**Finding the biaxial strain in the (0001) plane that gives GaInAsN (R3m) a chosen volume per atom**

This section searches for the biaxial strain in the (0001) plane that gives GaInAsN (R3m) a volume per atom of 20.153 Å³, within 0.060 Å³, using PBE in the unnamed plane-wave code. Runs are limited to -1.2, 0, +1.2 and +2.4 %, and no other setting can be chosen.

We start at 0 % and obtain 19.740 Å³. So far the result is too low, and stretching a crystal usually gives it more volume. The search therefore moves to +1.2 %, on the side that corrects this, and obtains 20.023 Å³.

The last step went the right way but not far enough, so the next run is at +2.4 %, further on. It gives 20.336 Å³. The search ends without a setting inside the tolerance. The target of 20.153 Å³ falls between the results of +1.2 % and +2.4 %, two neighbouring settings, but neither lands close enough. The better of them is +1.2 %, at 20.023 Å³. Linear interpolation between the two results gives about +1.7 % for the target.